Among 8 crystals of two elements, we seek a maximum zone-centre phonon frequency without LO shift of 325.4 cm⁻¹, within 5.0 cm⁻¹. Each trial is one MEAM calculation in LAMMPS 22 Jul 2025.

Start from mean nearest-neighbour distance, known for each candidate from earlier calculations.

```
candidate    structure  mean nearest-neighbour distance (Å)
FePd3           I4/mmm                                 2.71
Co2Ni3            Immm                                 2.49
Mn3Co5           Im-3m                                 2.45
AlN        zinc blende                                 1.89
Fe3Ni2            Immm                                 2.48
CuPt3             Pmmm                                 2.71
Co3Pd2            R-3m                                 2.56
FeCo3             C2/m                                 2.48
```

For crystals of two elements, earlier results show that those with a larger mean nearest-neighbour distance mostly have a lower maximum zone-centre phonon frequency without LO shift, so the choice follows mean nearest-neighbour distance.

We start with CuPt3: 185.6 cm⁻¹. This is too low, so a crystal with a smaller mean nearest-neighbour distance comes next: Co3Pd2, with a mean nearest-neighbour distance of 2.56 Å. It gives 319.2 cm⁻¹. The last two results, on a straight line, meet the target at a mean nearest-neighbour distance of about 2.55 Å. Nearest among those left: Co2Ni3, 2.49 Å, giving 327.5 cm⁻¹. This crystal meets the tolerance and ends the search.